Using PBE in CP2K, we seek the biaxial strain in the (11-20) plane for which the Fermi velocity of TaB2 (P6/mmm) comes to 8.70 ×10⁵ m/s, allowing a tolerance of 0.02 ×10⁵ m/s. Runs were possible at -3, -2, -1 and 0 % and at no other settings, which limits the question to these points.

The first run, at 0 %, gives 8.56 ×10⁵ m/s.

With the first run at a limit of the range and its value too low, the search could move in one direction only. It turned next to -1 %, and the result was 8.71 ×10⁵ m/s. The value is therefore acceptable, and the search concludes after two runs in total.